Which number of layers gives GaSe (P-6m2) a minimum direct gap of 2.198 eV, within 0.050 eV? Calculations with LDA in CP2K will tell us. Before guessing, remember that the setting can only be 1, 2, 3 and 4 layers, because those are the runs we are able to do.

Starting with 2 layers, the result is 1.545 eV.

Since the value is below the target and one run doesn't show the direction, we add a second run at 1 layer, which gives 2.220 eV. Close enough to 2.198 eV, and the search ends after two runs.